Target: an ionisation energy of 8.0 eV, within 0.1 eV. Candidates: 10 films with (001) faces that contain chlorine. Each is calculated in turn with HSE06@PBE in GPAW. Each crystal structure was first relaxed with PBEsol. The present values were calculated afterwards. Input data: the band gap of each candidate, from earlier calculations.

| candidate | crystal structure | film | band gap (eV) |
|---|---|---|---|
| LiCl(001) | rock salt | 10.2 Å | 7.10 |
| Cs2AgAuCl4(001) | – | 11 Å, Au at the surface | 2.76 |
| K2Na3Cl5(001) | – | 14 Å, K at the surface | 5.86 |
| NaClO4(001) | Cmcm | 14.2 Å | 7.57 |
| Hg2P3Cl(001) | C2/c | 11.2 Å | 0.55 |
| Na3Li2Cl5(001) | – | 14 Å, Li at the surface | 6.26 |
| BaCl2(001) | Pnma | 18.7 Å | 6.40 |
| KClO4(001) | Pnma | 10.9 Å | 7.64 |
| CaCl2(001) | – | 10 Å, Ca at the surface | 6.38 |
| CsAgCl2(001) | – | 11 Å, Ag at the surface | 4.30 |

Earlier results cover films with (001) faces that contain chlorine. Within this group, the ionisation energy is mostly higher when the band gap is larger. This trend guides the next choice. The first candidate is Hg2P3Cl(001). Its ionisation energy comes out as 5.4 eV. Since the value is too low, K2Na3Cl5(001) follows. Its band gap of 5.86 eV is larger. The calculation gives 6.6 eV. The result falls short. The search moves to a larger band gap. The candidate is KClO4(001), at 7.64 eV. The result is 8.8 eV. By a straight line through the last two points, the target needs a band gap of about 6.99 eV. Of the remaining crystals, LiCl(001) is closest with 7.10 eV. It yields 8.0 eV. This is the crystal looked for. The search concludes.